Which of 9 films that contain cobalt has a maximum atomic spin moment of 2.8 μB, within 0.1 μB? We calculate the maximum atomic spin moment for one candidate at a time with vdW-DF2 in SIESTA 5.4.2. The geometries were not relaxed in this step, but earlier with PBEsol.

Before starting, we gather the densities of states near the Fermi level of the candidates from earlier calculations, as shown in the table below.

```
candidate        crystal structure                     film  DOS within 0.2 eV of the Fermi level (states/eV per atom)
CoRh(10-10)              NiAs type                    4.5 Å                                                       1.38
Mn2CoPd(110)                P4/mmm                    6.2 Å                                                       0.87
Fe2CoNi(110)                  Pmmm                    6.1 Å                                                       1.07
Co2Ni3(0001)                     –  10 Å, Co at the surface                                                       1.36
MnCo2Si(110)               Heusler                    7.9 Å                                                       0.67
Co4Ni(100)                    C2/m                   10.6 Å                                                       1.11
CoNiPd(11-20)                 P3m1                    6.5 Å                                                       1.12
Co2Ni(0001)              CdI2 type                   18.0 Å                                                       1.07
Co3Ni2Ru(11-20)               P3m1                    7.6 Å                                                       1.39
```

Within films that contain cobalt, earlier results show the densities of states near the Fermi level and maximum atomic spin moments mostly moving in opposite directions, with a higher density of states near the Fermi level usually meaning a smaller maximum atomic spin moment. This is what guides our choice.

1. We start with Co4Ni(100), which gives 1.8 μB.
2. The value is too low. MnCo2Si(110) has a lower density of states near the Fermi level, namely 0.67 states/eV per atom, so it comes next, giving 3.5 μB.
3. A straight line through the last two results puts the target at a density of states near the Fermi level of about 0.85 states/eV per atom. Of the candidates left, Mn2CoPd(110) comes nearest (0.87 states/eV per atom), and it gives 3.9 μB.
4. The result for Mn2CoPd(110) moved away from the target, against the rule of thumb, so the density of states near the Fermi level is not all that counts. We carry on with the search. To bring the result down, we choose Fe2CoNi(110), whose density of states near the Fermi level is higher at 1.07 states/eV per atom. The calculation gives 2.8 μB.

With this result inside the tolerance, the search has found its crystal after four runs.